## Adjusting share of In replaced by Ga to set the band gap of InN (wurtzite)

Calculations with HSE06 in VASP were used to find the share of In replaced by Ga that brings the band gap of InN (wurtzite) to 2.253 eV within 0.100 eV. Atomic positions and cell parameters were taken from earlier relaxations with r2SCAN. Calculations are available only at 0, 25, 50, 75 and 100 %.

The search starts at 50 %, with a result of 1.565 eV. The value is too low. To determine the direction of change, a second run at 0 % was made, which gives 0.678 eV. The last two results, connected by a straight line, meet the target at about 89 %. At 100 %, the closest available setting, the result is 3.191 eV. With the target between the values at 50 % and 100 %, the next setting is 75 %. The result is 2.194 eV. This value lies within the tolerance of the target, and the search stops here. An interpolation between the runs gives about 76.5 % as the setting for exactly 2.253 eV.

Table of all runs, in order of execution:

| share replaced (%) | band gap (eV) |
|---|---|
| 50 | 1.565 |
| 0 | 0.678 |
| 100 | 3.191 |
| 75 | 2.194 |